Locating a desired value of formation energy among crystals of space group R3

To find which of 12 crystals of space group R3 reaches a formation energy of -2.619 eV/atom to within 0.100 eV/atom, candidates were calculated in turn using LDA as implemented in VASP 6.6.1. Values of the mean nearest-neighbour distance from earlier calculations are available for all candidates and are given in the table.

| candidate | mean nearest-neighbour distance (Å) |
|---|---|
| LiTaNbAgO6 | 1.97 |
| Al4Ni3Pt | 2.40 |
| Cd2GeSnO6 | 1.98 |
| HfTiMn2O6 | 1.97 |
| ScAlGa2Se6 | 2.51 |
| Fe3RuPb4 | 2.60 |
| ScAlGa2O6 | 1.91 |
| Fe3RuSn4 | 2.58 |
| ZnCdSn2O6 | 2.05 |
| Co3RuSi3Ge | 2.32 |
| ScAlGa2S6 | 2.38 |
| Ni3PtSi4 | 2.35 |

For crystals of space group R3, earlier calculations indicate that the formation energy is mostly higher where the mean nearest-neighbour distance is larger. The search made use of this.

For ZnCdSn2O6, the first crystal calculated, the formation energy is -1.811 eV/atom.

Too high a value calls for a smaller mean nearest-neighbour distance, so ScAlGa2O6, with 1.91 Å, follows and gives -2.948 eV/atom.

Since the value falls short of the target, the next candidate is Cd2GeSnO6, whose mean nearest-neighbour distance is larger at 1.98 Å. Its result is -1.774 eV/atom.

This is too high, so a crystal with a smaller mean nearest-neighbour distance is taken next: LiTaNbAgO6, with a mean nearest-neighbour distance of 1.97 Å. It gives -2.607 eV/atom.

This crystal is therefore the one that was sought, and the search ended there.